**SnPbF4 (C222_1): adjusting biaxial strain in the (010) plane to obtain a required volume per atom**

This brief records a search for the biaxial strain in the (010) plane that brings the volume per atom of SnPbF4 (C222_1) to 17.21 Å³, to within 0.06 Å³, using r2SCAN as implemented in VASP 6.6.1. The runs were restricted to -2, -1, 0, +1 and +2 %, and no other settings can be evaluated.

A first calculation is made at 0 %, with the result 17.53 Å³. At this stage the result is too high. It is known that stretching a crystal usually gives it more volume. The search therefore moves to -1 %, where the value is 17.22 Å³. The value is sufficiently close to the target of 17.21 Å³, and the search is complete after two runs.